At which biaxial strain in the (10-10) plane does the minimum direct gap of ScInN2 (R-3m) come to 2.30 eV, within 0.02 eV? Calculations with PBE in VASP are used to answer this. The available settings were limited to -2, -1, 0, +1 and +2 %.

The first run, at -1 %, gives 2.37 eV. This is too high, and one run does not show which way to go, so a second run is made at +1 %. It gives 2.13 eV. According to a straight line through the two latest runs, the target should be met near -0.4 %. The nearest setting, 0 %, gives 2.29 eV. This is within the tolerance, and the search ends after three runs.